The question is at which pressure the electronic permittivity of BeS (wurtzite) reaches 5.78, within 0.02. We answer it with PBEsol calculations in VASP 6.6.1. Keep in mind that the calculations are available at 0, 5, 10 and 20 GPa and at no other settings.

At 5 GPa, the result is 5.50. Since the value is too low and one run says nothing about direction, we add a run at 10 GPa, which yields 5.59. A linear estimate from the last two runs puts the target near 20.6 GPa. We run at 20 GPa, the closest available setting, and get 5.77. This falls inside the tolerance, so no further runs are needed. In total the search took three runs.